At which biaxial strain in the (0001) plane does the density of Al2SeS (P-6m2) reach 3.06 g/cm³, within 0.01 g/cm³? Calculations with PBE+D3(BJ) in GPAW 26.7.0 answer this. Runs are possible only at -1.6, -0.8, 0, +0.8 and +1.6 %.

The first run is at +0.8 % and gives 2.96 g/cm³.

So far the value is too low. It is known that stretching a crystal usually lowers its density. This points to 0 % as the next setting. The result is 2.99 g/cm³.

Joined by a straight line, the last two runs reach the target at about -1.87 %. So the next run is at -1.6 %, the nearest setting available. It gives 3.07 g/cm³.

This is within the tolerance. The search ends.